# LiLa2NiSb4 (P-4m2): finding the biaxial strain in the (100) plane that gives the wanted strain normal to the plane

Goal: a strain normal to the plane of 0.71 % for LiLa2NiSb4 (P-4m2), within 0.10 %, by adjusting the biaxial strain in the (100) plane. Calculations: MACE-MPA-0, MACE 0.3.16. The only settings available for runs are -2, -1, +1 and +2 %.

The first run, at +1 %, gives -0.68 %.

The result so far is too low. Since a crystal that is stretched in a plane usually gets thinner across it, I moved to -1 %, which gives 0.70 %. This meets the target of 0.71 % within the tolerance, and I stopped after two runs.